### Picking a candidate from crystals of space group P-3m1 by volume per atom

This memo tracks a search through 10 crystals of space group P-3m1 for a volume per atom of 10.52 Å³, within 0.70 Å³. Each candidate is run separately with r2SCAN in the unnamed plane-wave code.

Each candidate's mean atomic mass is known beforehand and is listed here.

| candidate | mean atomic mass (u) |
|---|---|
| LaMg2Ge2 | 66.56 |
| Hf3SnPb2O9 | 80.84 |
| Hf2TiO6 | 55.65 |
| Nb4W5 | 143.42 |
| Ti3NO2 | 31.60 |
| BaMg2As2 | 67.16 |
| GeSn | 95.67 |
| CaMn2Sb2 | 78.69 |
| TiPdTe4 | 110.78 |
| SnPb2S3 | 104.88 |

Among crystals of space group P-3m1, those with a higher mean atomic mass mostly have a larger volume per atom as well, judging by earlier results. That shapes which candidate we try. For the first candidate, Nb4W5, the volume per atom is 16.71 Å³. Since the value is too high, we try TiPdTe4, which has a lower mean atomic mass of 110.78 u. Result: 27.70 Å³. The result for TiPdTe4 moved away from the target, against the rule of thumb, so mean atomic mass is clearly not the whole story. We carry on. Since the value is too high, we try Ti3NO2, which has a lower mean atomic mass of 31.60 u. Result: 9.66 Å³. That is too low, so we move to a crystal with a higher mean atomic mass: LaMg2Ge2, at 66.56 u. It gives 25.15 Å³. That is too high, so we move to a crystal with a lower mean atomic mass: Hf2TiO6, at 55.65 u. It gives 10.27 Å³. That matches the target of 10.52 Å³, and the search ends with this crystal.